**Finding a crystal with a chosen effective electron mass among crystals that contain selenium**

Using PBE in VASP 6.6.1, we calculate the effective electron mass of 10 crystals that contain selenium, one at a time, until we find one at 0.77 mₑ within 0.04 mₑ.

The table below gives the band gap for each candidate, taken from earlier calculations.

```json
[
  {"candidate": "Na3SbSe2S2", "structure": "Fmm2", "band gap (eV)": 1.37},
  {"candidate": "TlBiTeSe", "structure": "C2/m", "band gap (eV)": 0.39},
  {"candidate": "CaSnSe2", "structure": "R-3m", "band gap (eV)": 0.96},
  {"candidate": "Mg2CdHgSe4", "structure": "Pmm2", "band gap (eV)": 0.93},
  {"candidate": "VTl3Se4", "structure": "I-43m", "band gap (eV)": 1.56},
  {"candidate": "Ge2Se3S", "structure": "C2", "band gap (eV)": 1.74},
  {"candidate": "Zn2Cd2TeSe2S", "structure": "Pmm2", "band gap (eV)": 0.56},
  {"candidate": "Mg3Cd4Te6Se", "structure": "R3m", "band gap (eV)": 0.72},
  {"candidate": "NaBiTeSe", "structure": "R3m", "band gap (eV)": 1.14},
  {"candidate": "Na4SeO5", "structure": "P-1", "band gap (eV)": 1.22}
]
```

Earlier results show that, for crystals that contain selenium, the effective electron mass is mostly larger where the band gap is larger. This is the rule we use to pick candidates.

1. The search opens with TlBiTeSe, whose calculated effective electron mass is 0.11 mₑ.
2. We are too low, which points to a crystal with a larger band gap. With 0.96 eV, CaSnSe2 fits, and it gives 0.20 mₑ.
3. The result is below the target. We therefore move to a larger band gap and try VTl3Se4 (1.56 eV), which gives 1.50 mₑ.
4. Drawing a straight line through the last two results, we expect the target near a band gap of 1.22 eV. The closest remaining candidate is Na4SeO5, at 1.22 eV, which gives 0.50 mₑ.
5. A linear estimate from the last two results suggests a band gap of roughly 1.31 eV. Na3SbSe2S2, with 1.37 eV, is the nearest candidate left, and its result is 0.75 mₑ.

So this crystal is the one we were searching for, and we can stop here.